### Finding the biaxial strain in the (0001) plane at which NiCO3 (R-3c) reaches the wanted volume per atom

At what biaxial strain in the (0001) plane does NiCO3 (R-3c) reach a volume per atom of 8.937 Å³, to within 0.009 Å³? I run r2SCAN calculations in VASP to answer that. I can run the calculations at -0.5, 0, +0.5 and +1 % and at no other settings.

I start at 0 % and get 8.918 Å³.

So far the value comes out too low. I choose +0.5 % next because stretching a crystal usually gives it more volume, and it gives 8.964 Å³.

Although 8.937 Å³ falls between the results for the neighbouring settings 0 % and +0.5 %, neither of them comes within the tolerance, so the search ends without a match. Of the two, 0 % comes closest with 8.918 Å³, and interpolating linearly between them puts the target near +0.21 %.